**Finding the biaxial strain in the (0001) plane at which TaNb2N3 (P-6m2) has a desired mean nearest-neighbour distance**

To establish the biaxial strain in the (0001) plane at which the mean nearest-neighbour distance of TaNb2N3 (P-6m2) equaled 2.228 Å to within 0.001 Å, a series of PBEsol calculations was run in VASP. Only the settings 0, +0.75, +1.5 and +2.25 % were available for the calculations.

At +2.25 %, the initial run resulted in 2.235 Å. The next step followed from the fact that stretching a crystal usually moves its atoms apart. Given that the value so far was too high, +0.75 % was evaluated and produced 2.221 Å. A linear estimate from the last two runs placed the target near +1.50 %. The run at +1.5 %, the closest available setting, yielded 2.228 Å. This value fell within the tolerance, so the search was concluded after three runs.

The following table records every run described above, in chronological order.

| strain (%) | mean nearest-neighbour distance (Å) |
|---|---|
| 2.25 | 2.235 |
| 0.75 | 2.221 |
| 1.5 | 2.228 |